The aim is to find, among 10 films that contain arsenic, a crystal whose electron affinity is 4.0 eV to within 0.1 eV. Candidates were calculated one after another using PBE+D3(BJ) in CP2K 2026.2. All calculations start from structures relaxed with PBE.

The table below gives, for each candidate, the band gap obtained in earlier calculations.

| candidate | crystal structure | film | band gap (eV) |
|---|---|---|---|
| AlInAsP(11-20) | R3m | 6.2 Å | 0.52 |
| Ba3Zn2As4(010) | C2/m | 4.5 Å | 0.38 |
| Ga2SbAs(11-20) | R3m | 8.5 Å | 0.77 |
| Al3B3AsN5(11-20) | – | 9 Å, As at the surface | 1.46 |
| GaAs(110) | zinc blende | 18.3 Å | 0.60 |
| Al4GaAs5(11-20) | R3m | 4.1 Å | 1.88 |
| Al2InAs2P(100) | Imm2 | 4.1 Å | 1.94 |
| GaInAsN(11-20) | R3m | 7.4 Å | 0.21 |
| Tl2AsP(110) | – | 9 Å, P at the surface | 0.35 |
| GaAlAs2(11-20) | R3m | 6.1 Å | 0.35 |

Among films that contain arsenic, a larger band gap has in earlier results mostly gone together with a smaller electron affinity, and the search makes use of this. A first calculation on AlInAsP(11-20) yields 4.7 eV. The value lies above the target. Al3B3AsN5(11-20), whose band gap is larger at 1.46 eV, is therefore calculated next and gives 3.5 eV. As the result falls short of the target, the search moves to a smaller band gap. The next candidate, Ga2SbAs(11-20) (0.77 eV), yields 3.9 eV. This crystal meets the target within the tolerance and is the one sought.